# Which of the crystals of space group Cm has the wanted formation energy

The question here is which of 12 crystals of space group Cm has a formation energy of -0.759 eV/atom, within 0.050 eV/atom. The formation energy is calculated with PBE in Quantum ESPRESSO, one candidate at a time. The following table lists the known mean atomic mass of each candidate.

```
candidate    mean atomic mass (u)
Al2Ga3InAs6                  69.0
Al2Ga3InP6                   47.0
Ga3InBiSb2P                 100.9
Sc2AlGaN4                    30.3
ZnCdO2                       52.4
Sc2AlIn2BN6                  36.8
Al5Ga3SbP7                   42.7
AlGa5Bi6                    135.8
YSc4B2N7                     27.7
In5AsP3N                     75.6
Al2Ga3InSb6                  92.4
MgMnO2                       27.8
```

The choice is guided by what earlier results show for crystals of space group Cm: where the mean atomic mass is higher, the formation energy is mostly higher as well.

1. The search begins with MgMnO2, and the result is -1.890 eV/atom.
2. The value lies below the target. The next candidate, Al2Ga3InSb6, has a higher mean atomic mass of 92.4 u and yields -0.150 eV/atom.
3. A straight line through the two latest results meets the target at a mean atomic mass of about 69.8 u, so the next candidate is Al2Ga3InAs6, at 69.0 u. It yields -0.362 eV/atom.
4. The result lies above the target, so the search moves to a lower mean atomic mass. Al5Ga3SbP7, at 42.7 u, gives -0.463 eV/atom.
5. The value is too high, which points to a lower mean atomic mass. The next choice, Sc2AlGaN4 at 30.3 u, yields -1.177 eV/atom.
6. From a linear estimate based on the last two results, the target should lie at a mean atomic mass of roughly 37.6 u. We take Sc2AlIn2BN6, whose mean atomic mass of 36.8 u is nearest, and get -0.793 eV/atom.

That matches the target of -0.759 eV/atom, so this crystal is the one sought.